The question is which strain along [0001] under uniaxial stress gives BaPbSO (R3m) a band gap of 2.050 eV, to within 0.005 eV. I answered it with RPBE calculations in SIESTA. Runs are only available at -2, -1, 0, +1 and +2 %.

Starting at 0 %: 2.009 eV. Too low. With one point the direction is unclear, so a second run at +1 % gives 2.038 eV. Right direction, but not far enough, so next is +2 %: 2.064 eV. There is no setting that hits 2.050 eV. It falls between the results of the adjacent settings +1 % and +2 %, both outside the tolerance. Closest: +1 %, with 2.038 eV. By linear interpolation the target corresponds to about +1.5 %.